## A target band gap sought across crystals of space group R3m

The aim is to identify, among 10 crystals of space group R3m, a crystal whose band gap is 1.94 eV to within 0.03 eV. Candidates are calculated one after another with PBE0@PBE using GPAW 26.7.0. Prior to these calculations, all structures had been relaxed using rev-vdW-DF2. The mean atomic mass of each candidate is already known and is listed below.

<table>
<tr><th>candidate</th><th>mean atomic mass (u)</th></tr>
<tr><td>WS2</td><td>83</td></tr>
<tr><td>Ga2BiBr</td><td>107</td></tr>
<tr><td>GaSe</td><td>74</td></tr>
<tr><td>WTe2</td><td>146</td></tr>
<tr><td>HfSeS</td><td>97</td></tr>
<tr><td>Ga2PCl</td><td>51</td></tr>
<tr><td>BiSbTe2Se</td><td>133</td></tr>
<tr><td>GaInAsCl</td><td>74</td></tr>
<tr><td>WO2</td><td>72</td></tr>
<tr><td>WSe2</td><td>114</td></tr>
</table>

The search draws on a tendency seen in earlier results for crystals of space group R3m, where those with a higher mean atomic mass mostly have a smaller band gap.

1. The first candidate is GaInAsCl, with a band gap of 2.21 eV.
2. As the result exceeds the target, the next candidate should have a higher mean atomic mass. WS2, with 83 u, yields 2.14 eV.
3. A linear estimate from the last two results places the target near a mean atomic mass of 109 u. The closest remaining candidate is Ga2BiBr, at 107 u, which yields 1.59 eV.
4. The straight line through the two most recent results reaches the target at a mean atomic mass of about 92 u. HfSeS, whose mean atomic mass of 97 u is nearest, yields 1.68 eV.

The search closes here without a result. According to the results collected and the rule used to guide the search, a crystal meeting the aim would have a mean atomic mass from 83 u to 97 u, and no untried candidate lies in this range. The closest approach, 2.14 eV, belongs to WS2.